**Tuning the minimum direct gap of MoSeS (P-6m2) by biaxial strain in the (0001) plane**

The question was at which biaxial strain in the (0001) plane the minimum direct gap of MoSeS (P-6m2) reaches 1.33 eV, within 0.01 eV. We answered it with PBE+D3(BJ) calculations in GPAW. Calculations could be set up at -0.75, 0, +0.75 and +1.5 % and at no other settings.

At 0 %, the first calculation gave 1.42 eV.

Because the value was too high and one run gave no direction, we made a second run at −0.75 %. It came out at 1.51 eV.

A straight line through the last two runs reached the target at about +0.75 %. The nearest available setting was +0.75 %, which gave 1.33 eV.

This was close enough to 1.33 eV, which ended the search after three runs.